Worked solution: matching the volume per atom of GaN (zinc blende) by choice of share of Ga replaced by B

Question: for which share of Ga replaced by B is the volume per atom of GaN (zinc blende) equal to 7.3 Å³, within 0.3 Å³? I settle it with calculations at the PBEsol+D3 level in GPAW. Only the following settings can be computed: 0, 25, 50, 75 and 100 %.

I start at 0 %, which gives 11.7 Å³. Starting from the extreme setting gave a value that is too high, so I move inward to 50 %. The result is 8.5 Å³. A linear estimate from the last two runs puts the target at about 69 %. I use the nearest setting, 75 %, and obtain 7.2 Å³. That is close enough to the target of 7.3 Å³, and I stop.